**Adjusting the minimum direct gap of Zn4TeSe2S (P3m1) by varying the thickness of a film with (11-20) faces**

For Zn4TeSe2S (P3m1), the thickness of a film with (11-20) faces is to be found at which the minimum direct gap comes to 2.440 eV ± 0.070 eV. Each setting is calculated with LDA in SIESTA. Structural relaxation was not part of these runs. It had been done before, with PBEsol. We can perform runs at 4, 6, 8 and 10 Å, but at no other settings.

Starting at 10 Å, the result is 1.823 eV. At the outer end of the range, the first run fell short of the target. This leaves one direction open, and the protocol continues with 6 Å. The value obtained there is 2.397 eV. The result lies close enough to the target of 2.440 eV, and the search stops after two runs.